Pt (fcc): the share of Pt replaced by Ni for a given volume per atom

The task is to find the share of Pt replaced by Ni at which Pt (fcc) has a volume per atom of 10.5 Å³, within 0.2 Å³. The calculations use PBEsol in VASP 6.6.1. Results can be obtained at 0, 25, 50, 75 and 100 % only.

A first calculation at 75 % yields 11.7 Å³. The value is above the target. With one point the direction is unknown. A second run at 25 % gives 14.0 Å³. The value moved away from the target, so the direction was wrong. A run on the other side, at 100 %, gives 10.4 Å³. The result is close enough to the target. No further runs are needed.